# A step-by-step screen of films that contain vanadium for a wanted maximum atomic spin moment

Here we search among 9 films that contain vanadium for a crystal with a maximum atomic spin moment of 1.012 μB, give or take 0.030 μB. Each candidate is calculated separately with r2SCAN in VASP 6.6.1. The geometry of each crystal was taken from a previous relaxation, which used PBE as its method. The density of states near the Fermi level of each candidate is already known from earlier calculations, and the table below lists it.

```
candidate        crystal structure                     film  DOS within 0.2 eV of the Fermi level (states/eV per atom)
V3GaCo3Si2(110)                  –  12 Å, Ga at the surface                                                       0.36
TiVO4(010)                    Cmmm                    9.9 Å                                                       0.26
VO2(001)                    rutile                    5.7 Å                                                       0.39
VPt3(111)               Cu3Au type                    9.0 Å                                                       1.04
VAl3(100)                   I4/mmm                    5.7 Å                                                       0.54
TiV3Co3Si2(110)                  –  12 Å, Ti at the surface                                                       0.35
VNi2S2(10-11)                    –    8 Å, V at the surface                                                       0.58
Sr2VO4(001)                 I4/mmm                   19.2 Å                                                       0.33
VNi2(010)                     Immm                    5.3 Å                                                       1.06
```

A helpful pattern comes from earlier results for films that contain vanadium: when the density of states near the Fermi level is higher, the maximum atomic spin moment is mostly larger too. We use this to decide where to look. For VO2(001), the first candidate, the result is 1.165 μB. To bring the value down toward the target, we pick a crystal with a lower density of states near the Fermi level, namely Sr2VO4(001) with 0.33 states/eV per atom. It yields 1.019 μB. That is close enough to 1.012 μB, which makes this crystal the one we wanted. We needed two runs to find it.